Which biaxial strain in the (001) plane sets the band gap of ThGeO4 (I4_1/a) to a given value

Calculations with r2SCAN in the unnamed plane-wave code were used to find the biaxial strain in the (001) plane at which the band gap of ThGeO4 (I4_1/a) is 4.988 eV, within 0.010 eV. Only -1.5, -0.75, 0, +0.75 and +1.5 % can be run, and nothing in between.

At 0 % the result is 4.880 eV. Too low. With a single point the direction is unknown, so a second run at -0.75 %: 4.939 eV. A straight-line estimate through the last two runs gives about -1.37 %. Running the nearest setting, -1.5 %, yields 4.994 eV. This meets the target within the tolerance. Total: three runs.